### Finding the biaxial strain in the (001) plane that gives Si3Ge2C (Imm2) a set density

Task: find the biaxial strain in the (001) plane at which the density of Si3Ge2C (Imm2) reaches 3.884 g/cm³ within 0.009 g/cm³, using PBEsol calculations in GPAW. Only the settings 0, +1.5, +3 and +4.5 % are available for runs.

First, at 0 %, the result is 3.944 g/cm³.

The current value is too high. As stretching a crystal usually lowers its density, +1.5 % is the setting to try next. It gives 3.878 g/cm³. This lies within the tolerance. Done after two runs.